Goal: pick, from 15 crystals of three elements, a crystal with an elastic constant C13 of 51 GPa within 5 GPa. The elastic constant C13 comes from MACE-MPA-0+D3(BJ) runs in MACE, one candidate at a time.

For each candidate, the mean nearest-neighbour distance is known from earlier calculations and appears in the following table.

```
candidate  structure  mean nearest-neighbour distance (Å)
Cu3AgO2         R-3m                                 1.89
CdSnO3           R32                                 2.12
Al5SbAs4         R3m                                 2.47
In2SeS           R3m                                 2.60
Ge2CO2         I-4m2                                 1.86
MgSn5O6         P4mm                                 2.18
CuAgCl2       P4/mmm                                 2.65
MnCdSe2          R3m                                 2.56
LaScO3          P3m1                                 2.19
Mg2AsCl         P3m1                                 2.53
YAlO3            R32                                 2.01
Li7Ag2N3        R-3m                                 2.03
Al5GaN6          R32                                 1.89
La2GeBr2        R-3m                                 3.06
HfSeS           P3m1                                 2.57
```

Among crystals of three elements, those with a larger mean nearest-neighbour distance mostly have a lower elastic constant C13, according to earlier results. We use this to choose the next candidate. First, LaScO3 yields 78 GPa. The result exceeds the target. We move to a larger mean nearest-neighbour distance and take Al5SbAs4 (2.47 Å), which yields 54 GPa. This crystal satisfies the target of 51 GPa within the tolerance, and the search closes after two runs.